The aim was to find the share of In replaced by Ga for which ScInN2 (P4/mmm) has a lattice parameter a of 3.203 Å, to a tolerance of 0.007 Å. Calculations were carried out with PBE in the unnamed plane-wave code. Runs are available at 0, 33.3, 66.7 and 100 % and at no other settings.

The search started at 0 %, where the value obtained was 3.252 Å. An extreme setting was used for the first run, and its value exceeded the target. The remaining candidates therefore all lay to one side of it. Moving to 66.7 % gave 3.164 Å. From a linear estimate through the last two runs, the target should be reached at roughly 37 %. At 33.3 %, the closest accessible setting, the value was 3.208 Å. The result is within the tolerance, and no further runs were needed. In total the search took three runs.

A complete record of these runs, given in the order in which they were performed, appears in the table below.

```
share replaced (%)  a (Å)
0                   3.252
66.7                3.164
33.3                3.208
```